### A target mean nearest-neighbour distance among crystals that contain zirconium

Target: a mean nearest-neighbour distance of 2.6835 Å, within 0.0300 Å. Candidates: 14 crystals that contain zirconium. Each is calculated in turn with r2SCAN, using the unnamed plane-wave code.

The table lists the known mean atomic mass of each candidate.

| candidate | mean atomic mass (u) |
|---|---|
| ZrTiO4 (Pmmn) | 33.85 |
| Zr2Nb4C3 (C2/m) | 65.57 |
| ZrHfW2Si4 (Pm) | 93.72 |
| ZrHfSe4 (R-3m) | 97.60 |
| Zr3HfSi3Ge (Pm) | 76.13 |
| ZrTi2TaN4 (C2/m) | 52.99 |
| Zr3GeO8 (Pmmm) | 39.52 |
| ZrTiV2Si4 (Pmm2) | 44.16 |
| BaSrZr2O6 (I-42m) | 50.34 |
| ZrSiGe2O8 (Imm2) | 32.71 |
| ZrHf2NbN4 (Cmmm) | 74.64 |
| ScZrN2 (R-3m) | 41.05 |
| Sr2ZrSnO6 (P4/mmm) | 48.12 |
| Zr3C2 (R-3m) | 59.54 |

Since earlier results for crystals that contain zirconium mostly pair a higher mean atomic mass with a larger mean nearest-neighbour distance, the search is guided by the mean atomic mass.

1. The first candidate is Zr2Nb4C3. Its mean nearest-neighbour distance comes out as 2.2103 Å.
2. Too low, so next a crystal with a higher mean atomic mass: ZrHfSe4, at 97.60 u. It gives 2.6712 Å.

The search is over: this is the crystal sought. Total: two runs.